The task here is to find the biaxial strain in the (0001) plane at which the density of Ni4CuAuSn2 (R-3m) comes to 11.231 g/cm³, within 0.030 g/cm³. We answer it by calculation with PBEsol in VASP. For this question the available settings are 0, +1.5, +3 and +4.5 %, and the answer must be drawn from among them.

A first calculation at +4.5 % yields 10.580 g/cm³. The value so far is too low. Since stretching a crystal usually lowers its density, the next setting lies on the side that corrects this, and it is +1.5 %. It gives 11.025 g/cm³. By a linear estimate from the two latest runs the target lies at about +0.1 %, so the next run is made at 0 %, the nearest setting available. It gives 11.232 g/cm³. This is close enough to the target, and no further run is needed.